We calculate the elastic constant C44 of 8 crystals of space group I4/mcm with r2SCAN in VASP, one candidate at a time, until one comes within 3.00 GPa of 14.37 GPa.

Here is the mean nearest-neighbour distance for each candidate, as found in earlier calculations.

| candidate | mean nearest-neighbour distance (Å) |
|---|---|
| RuSn2 | 2.79 |
| InTlSe2 | 2.83 |
| Ta2Co | 2.56 |
| InTlTe2 | 3.03 |
| InTlS2 | 2.71 |
| Hf2Co | 2.67 |
| Al2Cu | 2.50 |
| RuGe2 | 2.55 |

The search draws on a trend seen in earlier results for crystals of space group I4/mcm: a larger mean nearest-neighbour distance mostly comes with a lower elastic constant C44.

We start with RuGe2, which gives 76.36 GPa.

We need to come down, so we try InTlSe2, whose mean nearest-neighbour distance of 2.83 Å is larger. The calculation gives 11.70 GPa.

This crystal meets the target within the tolerance. The search took two runs in total.